To find the pressure at which Zr2TiGeO8 (Cm) has a change in volume per atom of -3.7 % within 0.4 %, runs at several settings are calculated with rigid-ion Morse in LAMMPS. Calculations are available only at 5, 10, 15 and 20 GPa.

The first run, at 10 GPa, gives -4.6 %.

Too low so far. A second run at 5 GPa is needed to see which way to go, and it gives -2.5 %.

No available setting meets the target of -3.7 %. Its value lies between the results for the neighbouring settings 5 GPa and 10 GPa, but both miss the tolerance. The nearest is 10 GPa, at -4.6 %, and a linear interpolation places the target at about 7.9 GPa.